The aim is to identify, among 9 crystals of three elements, one whose minimum direct gap equals 1.222 eV within 0.050 eV. Each candidate is calculated separately in GPAW 26.7.0 using PBE.

The table below shows the formation energy of each candidate, as obtained in earlier calculations.

```json
[
  {"candidate": "WSnO5", "structure": "Pc", "formation energy (eV/atom)": -1.78},
  {"candidate": "MgZnCl4", "structure": "I4_1/amd", "formation energy (eV/atom)": -1.13},
  {"candidate": "NaLiS2", "structure": "P3m1", "formation energy (eV/atom)": -0.88},
  {"candidate": "LuPO4", "structure": "I4_1/amd", "formation energy (eV/atom)": -2.92},
  {"candidate": "WSnO5", "structure": "Pmn2_1", "formation energy (eV/atom)": -1.78},
  {"candidate": "Si5Ge6Sn", "structure": "P-4m2", "formation energy (eV/atom)": 0.06},
  {"candidate": "MgZn4O5", "structure": "Cm", "formation energy (eV/atom)": -1.65},
  {"candidate": "In2ICl", "structure": "P4/mmm", "formation energy (eV/atom)": -0.66},
  {"candidate": "MgTiO3", "structure": "I4/mcm", "formation energy (eV/atom)": -2.69}
]
```

For crystals of three elements, previous results show a tendency for the minimum direct gap to be smaller where the formation energy is higher. This is used to guide the search. MgZn4O5 is taken as the starting candidate, and its minimum direct gap is found to be 1.072 eV. Too low. The search turns to WSnO5 (Pc), whose formation energy of −1.78 eV/atom is lower, and finds 1.237 eV. With this result inside the tolerance, the crystal sought has been found after two runs.